The longitudinal speed of sound as a criterion for choosing among crystals of space group Cm

This section searches 10 crystals of space group Cm for a longitudinal speed of sound of 4.3 km/s, with a tolerance of 0.1 km/s. The calculations use r2SCAN in the unnamed code and proceed candidate by candidate. The mean atomic mass of every candidate is already known. The table lists it.

```
candidate,mean atomic mass (u)
Li2GeSe3,54
ZnCd3Te2SeS,96
Zr3HfSi8,56
Sc3AlGaInN6,36
HfTi2Pb3O9,69
ZnCd2HgTe4,125
Y2HfGeO7,49
TaAgPt3,175
Al6SbAs4P,51
Cu2GeSe3,73
```

Among crystals of space group Cm, a higher mean atomic mass has in earlier results mostly gone together with a lower longitudinal speed of sound. The search draws on this tendency.

For Y2HfGeO7, the first candidate, the calculation yields 5.6 km/s.

The next candidate, Cu2GeSe3, has a higher mean atomic mass of 73 u, since the last result was too high. It gives 4.0 km/s.

The last two results define a straight line. It reaches the target at a mean atomic mass of roughly 68 u, so HfTi2Pb3O9, at 69 u, is next. Its value is 4.3 km/s.

This meets the target of 4.3 km/s within the tolerance. The crystal sought has been found after three runs.